**Finding the pressure that gives AlIr (CsCl type) a target volume per atom**

At which pressure does AlIr (CsCl type) attain a volume per atom of 13.72 Å³, within 0.02 Å³? PBE calculations in ABINIT address this. Within this study, simulations are restricted to 0, 2.5, 5 and 7.5 GPa.

We start at 7.5 GPa and obtain 13.30 Å³.

The value so far is too low. Since pressure lowers the volume per atom, the next run uses 5 GPa and gives 13.43 Å³.

Next comes 0 GPa, the setting closest to the linear estimate of about −0.6 GPa. It gives 13.71 Å³.

This value is within the tolerance, and the search stops here after three runs.